Goal: an ionisation energy of 5.32 eV, within 0.03 eV, among 9 films that contain mercury. Candidates are run singly with LDA in SIESTA. Structural relaxation was done separately, with PBEsol, before these runs. Earlier calculations provide the following band gaps for the candidates.

```
candidate           crystal structure                     film  band gap (eV)
Zn4HgTe2Se3(11-20)                R3m                    6.2 Å           1.72
Hg4TeSeS2(010)                     Cm                   10.8 Å           0.68
Hg3Te2Se(11-20)                  P3m1                    6.8 Å           1.08
Zn3Hg2Te5(100)                  I-4m2                    4.4 Å           1.88
Cd3HgTe4(010)                      Cm                    9.2 Å           1.52
HgS(10-10)                     P6_3mc                    7.2 Å           0.20
AlGaHgO4(11-20)                   R3m                    4.7 Å           1.76
Mg2HgSi3N6(110)                     –  10 Å, Hg at the surface           2.25
ZnHgS2(11-20)                    P3m1                    5.9 Å           2.10
```

In earlier results for films that contain mercury, the band gap and the ionisation energy mostly rise together. A candidate with a larger band gap is therefore expected to have a higher ionisation energy. Starting with HgS(10-10), the calculated ionisation energy is 4.97 eV. Hg4TeSeS2(010) follows, chosen for its larger band gap of 0.68 eV. Result: 5.32 eV. The result lies within the tolerance, so the search stops at this crystal.